### Selecting a candidate by bulk modulus from crystals that contain mercury

Question: which of 10 crystals that contain mercury has a bulk modulus of 51 GPa, within 1 GPa? The bulk modulus is calculated for one candidate at a time with PBE in VASP. From earlier calculations, the volume per atom of each candidate is:

| candidate | volume per atom (Å³) |
|---|---|
| Cd4HgS5 (I-4m2) | 26.3 |
| Cs2HgPbF6 (P4/mmm) | 22.0 |
| Hg2SeS (P6_3mc) | 28.9 |
| Hg5Te3Se2 (Imm2) | 34.3 |
| Cd3Hg2Te5 (R3m) | 36.5 |
| Hg4Te3S (P-4m2) | 34.2 |
| TlHgCl3 (cubic perovskite) | 30.3 |
| Mg2ZnHgTe4 (R3m) | 33.8 |
| Ba2ZnHgO4 (P4/mmm) | 19.3 |
| MgCd2HgS4 (Amm2) | 25.5 |

Guided by earlier results for crystals that contain mercury, where a larger volume per atom mostly came with a lower bulk modulus, the search picks candidates accordingly. The first candidate is Mg2ZnHgTe4, and its bulk modulus comes out as 36 GPa. Next, Cs2HgPbF6, picked for its smaller volume per atom of 22.0 Å³ because the last value was too low. It returns 43 GPa. Too low. Moving to a smaller volume per atom, the next candidate is Ba2ZnHgO4 (19.3 Å³), which gives 51 GPa. That matches the target of 51 GPa, and the search ends after three runs.